The question was which of 12 films that contain oxygen had an electron affinity of 3.8 eV, within 0.1 eV. The electron affinity was calculated for one candidate at a time with HSE06 in the unnamed code. Relaxation of the crystal structures had been carried out beforehand with PBE. The table below lists the band gap of the candidates, as obtained in earlier calculations.

| candidate | crystal structure | film | band gap (eV) |
|---|---|---|---|
| MgO(110) | rock salt | 10.5 Å | 3.426 |
| KBrO3(11-20) | R3m | 12.1 Å | 5.782 |
| Mg3Zn4Cd2O9(010) | – | 15 Å, Cd at the surface | 2.269 |
| Sr2HfSnO6(100) | I4/m | 11.5 Å | 4.175 |
| Al2O3(100) | Pbcn | 14.2 Å | 5.667 |
| Mg2TiSiO6(0001) | – | 9 Å, Si at the surface | 5.072 |
| TiZnO3(010) | Pna2_1 | 5.1 Å | 4.546 |
| KSbO3(11-20) | R-3 | 11.0 Å | 3.905 |
| CO2(001) | P4_12_12 | 12.7 Å | 7.722 |
| Mg2TiGeO6(0001) | – | 9 Å, Ge at the surface | 5.080 |
| SrTiO3(100) | I4/mcm | 5.6 Å | 4.661 |
| Sc2TaNbO8(010) | Cmmm | 10.4 Å | 3.437 |

Among films that contain oxygen, earlier results had shown that a larger band gap was mostly accompanied by a smaller electron affinity. I used this to choose the next candidate. For the first candidate, Sr2HfSnO6(100), the calculation gave an electron affinity of 2.9 eV. Since the result was too low, the next candidate was chosen with a smaller band gap. This was Mg3Zn4Cd2O9(010) (2.269 eV), which gave 3.8 eV. The search therefore ended with this crystal, which came within the tolerance of the target.